## Finding the strain along [11-20] under uniaxial stress at which Ti2NbMoS8 (P-6m2) reaches a target uniaxial stress

We sought the strain along [11-20] under uniaxial stress at which the uniaxial stress of Ti2NbMoS8 (P-6m2) reaches 2.498 GPa, within 0.300 GPa, using PBE+D3(BJ) calculations in VASP 6.6.1. Only the settings -1.6, -0.8, +0.8 and +1.6 % are accessible in the present set of runs.

At -1.6 %, the initial calculation yields -2.680 GPa.
At this stage the result was too low. It is known that more stretching needs more tensile stress, so +0.8 % was chosen next, giving 1.239 GPa.
At +1.6 %, the setting closest to the linear estimate of +1.57 %, the result is 2.413 GPa.
Since this result is within the tolerance, no further runs were needed. In total, the search took three runs.